For Bi7Sb (R3m), the strain along [0001] under uniaxial stress is varied until the uniaxial stress comes to -0.367 GPa within 0.050 GPa, with each run calculated by PBE in Quantum ESPRESSO. We can run the calculations at -2, -1, +1 and +2 %, and at no other settings.

The search begins at +1 %, which gives 0.231 GPa.
So far the result is too high. It is known that more stretching needs more tensile stress. Following this, the search moves to -1 % and obtains -0.251 GPa.
Not far enough yet. Continuing in the same direction to -2 % gives -0.521 GPa.
Neither -2 % nor -1 % is close enough, although these neighbouring settings give results on either side of -0.367 GPa. Of the two, -1 % is closer, at -0.251 GPa. A linear estimate between them reaches the target at roughly -1.4 %.